The target was a volume per atom of 10.963 Å³ for Mg2ZnO3 (P-6m2), with a tolerance of 0.010 Å³, and the setting to find was the biaxial strain in the (0001) plane. All runs used rigid-ion Morse in LAMMPS 22 Jul 2025. Only the settings -1, -0.5, 0, +0.5 and +1 % were available for runs, so I could not check anything in between.

At 0 %, the first result was 11.109 Å³. Since stretching a crystal usually gives it more volume and the current value was too high, the next run went to -1 %. That run gave 10.966 Å³. That was within the tolerance of the target, so the search stopped there.